**ZrTiGe2 (Amm2): adjusting biaxial strain in the (001) plane to reach a target in-plane stress**

The aim is to find the biaxial strain in the (001) plane at which ZrTiGe2 (Amm2) has an in-plane stress of -2.737 GPa, to within 0.500 GPa. The runs use PET-MAD-S 1.6 in UPET 0.3.1. The settings available for the runs are -2, -1, +1 and +2 %, and no others.

First setting: +2 %. Result: 4.174 GPa. The value so far is too high. Since more stretching needs more tensile stress, we move to +1 %, which gives 2.244 GPa.

From the last two runs, a linear estimate points to -1.6 %. Rounding to the nearest available setting, we run at -2 % and obtain -5.584 GPa. Following a straight line through the two latest results, the target should lie near -0.9 %. The run at -1 %, the nearest setting, gives -2.576 GPa. That is within the tolerance, and the search ends after four runs.